## Finding the strain along [0001] under uniaxial stress that gives Al3Pt2 (P-3m1) the wanted mean nearest-neighbour distance

This entry searches for the strain along [0001] under uniaxial stress at which the mean nearest-neighbour distance of Al3Pt2 (P-3m1) is 2.5299 Å, allowing 0.0007 Å. MACE-MPA-0 calculations in MACE 0.3.16 supply the values. The setup allows runs at -0.5, 0, +0.5 and +1 %, with no settings in between or beyond these.

I start at 0 %, which gives 2.5201 Å. The value so far is too low. Since stretching a crystal usually moves its atoms apart, the next run moves to +0.5 %, which gives 2.5250 Å. From the last two runs, a linear estimate gives +1.00 %. The closest setting available is +1 %, and it gives 2.5297 Å. The target of 2.5299 Å is now met within the tolerance, so the search ends after three runs.